**How we set the lattice parameter c of BaCaHf2O6 (P4/mmm) by changing the pressure**

The question was at which pressure the lattice parameter c of BaCaHf2O6 (P4/mmm) would reach 4.155 Å, within 0.005 Å, and we answered it with PBE calculations in GPAW. Only the settings 0, 3, 6 and 9 GPa are admissible for the calculations.

To begin with we ran at 0 GPa, and the result was 4.164 Å.

At this point the value was too high. We knew that pressure usually shortens the lattice parameters, so we moved to 3 GPa, which gave 4.139 Å.

So the search ended without a setting that hit 4.155 Å. The results for 0 GPa and 3 GPa sat on either side of it, and no setting lay between those two. Neither was within the tolerance. The nearer was 0 GPa, giving 4.164 Å. By linear interpolation the target would have been reached at about 1.1 GPa.